# On the strain along [010] under uniaxial stress required for a given mean nearest-neighbour distance of HfTiCN (Cm)

At what strain along [010] under uniaxial stress does the mean nearest-neighbour distance of HfTiCN (Cm) reach 2.1643 Å, to within 0.0005 Å? This question is addressed here by calculations with PET-OMAD-S in UPET 0.3.1. The set of settings at which calculations were possible is limited to -1.5, -0.75, 0, +0.75 and +1.5 %.

At 0 %, the initial run yields 2.1670 Å.

The value obtained so far is too high. Since stretching a crystal usually moves its atoms apart, the next run uses -0.75 %, which gives 2.1641 Å. This lies within the tolerance around the target of 2.1643 Å, and the search ends after two runs.